To find which of 12 crystals of space group I-42d reaches a minimum direct gap of 0.5 eV (within 0.1 eV), candidates were run one by one with LDA in CP2K. Earlier calculations give the mean nearest-neighbour distance for every candidate, as listed below.

```
candidate  mean nearest-neighbour distance (Å)
CuBS2                                    2.003
Ge2SiN4                                  1.758
AlInAs2                                  2.483
Mg2TeSe                                  2.626
CuPN2                                    1.746
MgGeN2                                   1.904
MgSiN2                                   1.828
ZnSnP2                                   2.380
MgSiAs2                                  2.409
Cd2TeSe                                  2.666
MgCN2                                    1.426
Si2GeC                                   2.027
```

Earlier results for crystals of space group I-42d show that those with a larger mean nearest-neighbour distance mostly have a smaller minimum direct gap. This guides the choice of candidates.

The first candidate is Ge2SiN4, and its minimum direct gap comes out as 3.1 eV.

Next, Mg2TeSe, picked for its larger mean nearest-neighbour distance of 2.626 Å because the last value was too high. It returns 2.1 eV.

That is too high, so a crystal with a larger mean nearest-neighbour distance is next: Cd2TeSe, with a mean nearest-neighbour distance of 2.666 Å. It gives 0.5 eV.

This is the crystal the search was looking for, so it ends here.